One by one, 11 crystals that contain gallium are calculated with PBE+D3(BJ) in GPAW 26.7.0, with the goal of finding a minimum direct gap of 2.020 eV within 0.060 eV. The geometries were taken from an earlier relaxation with PBE. For every candidate, the mean atomic mass is known in advance and is given in the following table.

```json
[
  {"candidate": "Al2GaInO6", "structure": "Cm", "mean atomic mass (u)": 33.45},
  {"candidate": "GaIn2AsP2", "structure": "P3m1", "mean atomic mass (u)": 72.71},
  {"candidate": "Ga3In3As2P4", "structure": "Cm", "mean atomic mass (u)": 68.95},
  {"candidate": "GaAlAs2", "structure": "P-4m2", "mean atomic mass (u)": 61.64},
  {"candidate": "GaAlP2", "structure": "R3m", "mean atomic mass (u)": 39.66},
  {"candidate": "Ga3InO6", "structure": "Cm", "mean atomic mass (u)": 42.00},
  {"candidate": "Ga3SbAsP", "structure": "Cm", "mean atomic mass (u)": 72.80},
  {"candidate": "Ga3In2P5", "structure": "Imm2", "mean atomic mass (u)": 59.37},
  {"candidate": "Al2Ga3As3P2", "structure": "Imm2", "mean atomic mass (u)": 54.98},
  {"candidate": "GaAlAs2", "structure": "R3m", "mean atomic mass (u)": 61.64},
  {"candidate": "Al2Ga3Sb2As3", "structure": "Imm2", "mean atomic mass (u)": 73.14}
]
```

Among crystals that contain gallium, a higher mean atomic mass has mostly gone together with a smaller minimum direct gap in earlier results, and the search makes use of this.

1. For GaAlP2, the first candidate, the calculated minimum direct gap is 1.788 eV.
2. That falls short of the target, which points to a lower mean atomic mass. The next candidate is Al2GaInO6 (33.45 u), and it yields 2.019 eV.

Since this result falls within the tolerance, this is the crystal that was sought, found after two runs.